### Search over pressure for a target volume per atom of Na4SrTe2F2 (P4/mmm)

For Na4SrTe2F2 (P4/mmm), the pressure is sought at which the volume per atom equals 30.162 Å³ to within 0.800 Å³. The runs were made in Quantum ESPRESSO with rev-vdW-DF2. The choice of setting is confined to 0, 1, 2 and 4 GPa, as runs cannot be performed anywhere else.

A first run was made at 1 GPa, giving 27.831 Å³.

Because pressure lowers the volume per atom, a value that is too low indicates on which side the next setting should lie. The run is therefore made with 0 GPa. It gives 31.758 Å³. No available setting meets the tolerance. The results for the neighbouring settings 0 GPa and 1 GPa enclose the target of 30.162 Å³, and the closer of the two is obtained with 0 GPa, at 31.758 Å³. Linear interpolation between them places the target at about 0.4 GPa.